Which of the crystals of space group I4/mmm has the volume per atom we want

Our task is to find, among 15 crystals of space group I4/mmm, a crystal with a volume per atom of 12.5 Å³, within 0.7 Å³. Each candidate gets its own PBE calculation in the unnamed code. Here is the mean atomic mass for all the candidates, known before we begin:

| candidate | mean atomic mass (u) |
|---|---|
| Be2TlSi2 | 55.71 |
| Pb4Te3Se | 161.32 |
| Cd3SnS4 | 73.02 |
| MgZn4Te | 68.90 |
| CaC3 | 19.03 |
| SiC | 20.05 |
| AgAs2 | 85.90 |
| Cd3O2 | 73.85 |
| ZrPdSe4 | 85.59 |
| NiSi3 | 35.74 |
| Ga2InP3 | 57.86 |
| Si3Bi2Te2 | 108.20 |
| La3Ni2O7 | 53.84 |
| PbAs3 | 107.99 |
| Ti2WSi4 | 55.99 |

If we look at earlier results for crystals of space group I4/mmm, a higher mean atomic mass mostly comes with a larger volume per atom. We choose the next candidate with that in mind.

1. We try PbAs3 first and find 23.0 Å³.
2. Since we're above the target, we try Be2TlSi2, with its lower mean atomic mass of 55.71 u. It gives 16.1 Å³.
3. We take a linear estimate through the last two results: a mean atomic mass of about 28.43 u. The best match left is NiSi3, at 35.74 u, which gives 13.0 Å³.

So this is the crystal we are looking for, and we stop after three runs.